This search concerns AlPS4 (P-42c). We want its volume per atom to come to 24.678 Å³, within 0.030 Å³, by choosing the biaxial strain in the (001) plane. Each setting is calculated with rev-vdW-DF2 in CP2K 2026.2. The calculations can be done only at 0, +1, +2 and +3 %.

The first run is at 0 %. It gives 24.115 Å³.

The last result was too low. The next step follows from the fact that stretching a crystal usually gives it more volume. We therefore try +2 %. The run gives 24.481 Å³.

A straight line through the last two runs reaches the target at about +3.1 %. The nearest available setting is +3 %. It gives 24.660 Å³.

This result matches 24.678 Å³ within the tolerance. So the search is complete.